We search 11 crystals of space group P1 for a formation energy of -0.90 eV/atom, within 0.07 eV/atom, with one r2SCAN calculation in the unnamed code per candidate.

Values of mean nearest-neighbour distance for all candidates, taken from earlier calculations, are as follows.

```
candidate      mean nearest-neighbour distance (Å)
GaAg2BSe3S                                   2.187
TaNbS5                                       2.388
Al5Ga2InAs2P6                                2.389
SiGeSnO6                                     1.695
PtSn3P2                                      2.522
Ga3In2AsN4                                   2.050
AlGaCu2SeS3                                  2.294
GeSn2TeSe3                                   2.715
Ga6In6Sb9AsP2                                2.574
YScSiGeO7                                    1.763
AlIn5SbAs3N2                                 2.293
```

Since earlier results for crystals of space group P1 show that a larger mean nearest-neighbour distance mostly goes with a higher formation energy, the choice follows this trend. Ga6In6Sb9AsP2 comes first and gives -0.25 eV/atom. Too high. The next candidate has a smaller mean nearest-neighbour distance: TaNbS5, at 2.388 Å, gives -0.88 eV/atom. It is thus the crystal sought, identified after two runs.